**Setting the in-plane stress of WP (WC type) through the biaxial strain in the (0001) plane**

The question is at which biaxial strain in the (0001) plane the in-plane stress of WP (WC type) reaches -13.903 GPa, within 1.000 GPa. It is answered by calculations with PBEsol in VASP 6.6.1. At settings other than -3, -1.5, +1.5 and +3 %, no runs could be done.

A first run is made at +3 %. It gives 10.975 GPa. The current result is too high, and more stretching needs more tensile stress. This fixes the side on which the next setting is chosen. At +1.5 % the calculation gives 5.801 GPa. Drawing a straight line through the two most recent results gives an estimate of about -4.2 %. At the nearest available setting, -3 %, the value is -13.349 GPa. With this value the tolerance is met, and the search is complete.

The runs described above are listed below in the order in which they were carried out.

| strain (%) | in-plane stress (GPa) |
|---|---|
| 3 | 10.975 |
| 1.5 | 5.801 |
| -3 | -13.349 |